Which of 15 crystals that contain tantalum has a density of 5.14 g/cm³, within 0.40 g/cm³? We calculated the density for one candidate at a time with PBE in VASP.

The table lists the known mean atomic mass of every candidate.

```
candidate	structure	mean atomic mass (u)
K3Ta2H9	P4/mmm	34.88
Ta2NbO2	P-6m2	97.36
KTaO2	P-4m2	63.01
Ta2NbN3	Immm	82.80
CsTa	P4/mmm	156.93
Ta5AlN6	P4/mmm	84.65
LuTa2	P6/mmm	178.96
TiTa3Si8	C222	67.95
Ta2Rh	P4/mmm	154.94
Ta4Cu	Im-3m	157.47
Ta4Ge3	Pm-3m	134.53
TaSi7	Fm-3m	47.19
TaAu3P	P4mm	160.57
Y3TaF2	P-62m	80.94
YTaP2	P2_1/m	82.95
```

The choice is guided by earlier results for crystals that contain tantalum: in these, a higher mean atomic mass usually comes with a higher density.

First up is TaSi7: its density comes out at 2.87 g/cm³.

The value is too low, so the next candidate, Y3TaF2, has a higher mean atomic mass (80.94 u). It yields 5.57 g/cm³.

That is too high, so next is a crystal with a lower mean atomic mass: TiTa3Si8, at 67.95 u. It gives 7.75 g/cm³.

The rule of thumb fails for TiTa3Si8, whose result moved away from the target. Clearly the mean atomic mass is not the whole story, and the search continues. To bring the value down, I go to a crystal with a lower mean atomic mass: KTaO2 (63.01 u). It gives 5.29 g/cm³.

This meets the target of 5.14 g/cm³, so it is the crystal in question.